Screening crystals that contain carbon for a wanted transverse speed of sound

Among 11 crystals that contain carbon, the goal is a transverse speed of sound of 3.862 km/s, within 0.100 km/s. Candidates are calculated individually with r2SCAN using VASP.

For each candidate, the known mean atomic mass is given in the following table.

| candidate | structure | mean atomic mass (u) |
|---|---|---|
| AlSiCN | P3m1 | 20 |
| SnC | zinc blende | 65 |
| SiC | rock salt | 20 |
| Sc3InC | Pm-3m | 52 |
| GeC | rock salt | 42 |
| Hf3AlC2 | P6_3/mmc | 98 |
| Ti4CN3 | Pm-3m | 31 |
| Mo3PC2 | R32 | 57 |
| Ta4C3N | Pm-3m | 97 |
| HfCrC2 | P4/mmm | 64 |
| SiCO4 | F-43m | 17 |

Earlier results show that, for crystals that contain carbon, those with a higher mean atomic mass mostly have a lower transverse speed of sound. The choice of candidates follows this.

Starting with SiC, the calculated transverse speed of sound is 7.774 km/s. Since the result is too high, I moved to a crystal with a higher mean atomic mass, namely Ta4C3N (97 u), which gives 3.867 km/s. That is within tolerance, so this crystal is the answer to the search.